This protocol describes a search for the strain along [100] under uniaxial stress at which the volume per atom of Hf5TiN6 (P4/mmm) equals 11.104 Å³ within 0.010 Å³. All runs use AM05 in SIESTA. No settings other than -2, -1, 0, +1 and +2 % can be used for a run.

We begin with 0 %, which yields 11.133 Å³. Known from physics: stretching a crystal usually gives it more volume. With the current value too high, the search moves to −2 % and obtains 11.033 Å³. The last two runs, joined by a straight line, point to roughly −0.6 %. At −1 %, the nearest setting available, the result is 11.085 Å³. Between −1 % and 0 % there is no further setting to try. Their results bracket the target of 11.104 Å³, but neither lies within the tolerance, so the search stops here. We report −1 % as the closest, with 11.085 Å³, and note that a linear interpolation places the target at about −0.6 %.